**Finding the strain along a shortest lattice vector under uniaxial stress that gives InSe (single layer) a chosen electron affinity**

Here we search for the strain along a shortest lattice vector under uniaxial stress that gives InSe (single layer) an electron affinity of 4.32 eV, to within 0.01 eV. The calculations are done with r2SCAN, using GPAW. Before we look for an answer, keep in mind that calculations can only be run at a fixed set of settings, namely -0.8, 0, +0.8 and +1.6 %.

The search starts at 0 %, where the result is 4.24 eV. The value is below the target. With only one result, we do not yet know which direction raises it, so we try -0.8 % next and get 4.21 eV. The last two runs define a straight line, and that line reaches the target near +2.13 %. The closest setting on offer is +1.6 %. It gives 4.32 eV. That result lies within the tolerance, and we can stop here. The search took three runs.